Among 8 crystals that contain tungsten, we look for one whose maximum zone-centre phonon frequency without LO shift equals 528.9 cm⁻¹, within 20.0 cm⁻¹, calculating one candidate after another with PBEsol in the unnamed plane-wave code.

The following table lists the volume per atom for each candidate, taken from earlier calculations.

| candidate | structure | volume per atom (Å³) |
|---|---|---|
| Al6CuW | P4/mmm | 14.85 |
| AgIr2W | P4/mmm | 15.10 |
| AlW2 | Fmmm | 15.34 |
| VWN2 | P-6m2 | 9.26 |
| ZrWTe2Se2 | P2/m | 23.81 |
| TaW2Mo | Heusler | 15.99 |
| ZrNb2WN4 | P3m1 | 10.60 |
| TaWMoN3 | R3 | 10.20 |

Among crystals that contain tungsten, a larger volume per atom mostly goes with a lower maximum zone-centre phonon frequency without LO shift, according to earlier results. The search uses this to choose among the candidates.

1. The search begins with AlW2. Its maximum zone-centre phonon frequency without LO shift comes out at 357.3 cm⁻¹.
2. This is too low, so the next candidate has a smaller volume per atom: ZrNb2WN4, at 10.60 Å³. It gives 650.8 cm⁻¹.
3. Too high, so we turn to Al6CuW, whose volume per atom of 14.85 Å³ is larger. It gives 360.1 cm⁻¹.

Based on the completed runs and the rule that guides the search, the wanted crystal should show volume per atom between 10.60 Å³ and 14.85 Å³. None of the untried candidates lies in that window, so the search closes here. The nearest value belongs to ZrNb2WN4, which gives 650.8 cm⁻¹.